Adjusting the strain along [001] under uniaxial stress to set the density of NbMo5N6 (C2/m)

We determine, through calculations with PET-OMat-S in UPET 0.3.1, the strain along [001] under uniaxial stress at which the density of NbMo5N6 (C2/m) equals 8.967 g/cm³ within 0.010 g/cm³. Because the runs could be performed only at -3, -1.5, 0, +1.5 and +3 %, the search for the wanted value is restricted to these settings.

At 0 %, the initial run gives 8.897 g/cm³. The value so far was too low. Because stretching a crystal usually lowers its density, the next run used -3 %, which gave 9.027 g/cm³.

From the last two runs, a linear estimate puts the target at roughly -1.6 %. At -1.5 %, the closest setting available, the result is 8.965 g/cm³. The result falls within the tolerance, which ends the search after three runs.